### Required strain along [110] under uniaxial stress for a target volume per atom in Mg2Pb (antifluorite)

We need the strain along [110] under uniaxial stress that brings the volume per atom of Mg2Pb (antifluorite) to 26.441 Å³, within 0.030 Å³. Runs are made with r2SCAN+D3(BJ) in VASP. Runs are possible at -2, -1, 0, +1 and +2 % only.

First run, at 0 %: 26.304 Å³.

The value so far is too low. Since stretching a crystal usually gives it more volume, the next setting is +1 %. It gives 26.456 Å³.

This is within the tolerance. The search ends after two runs.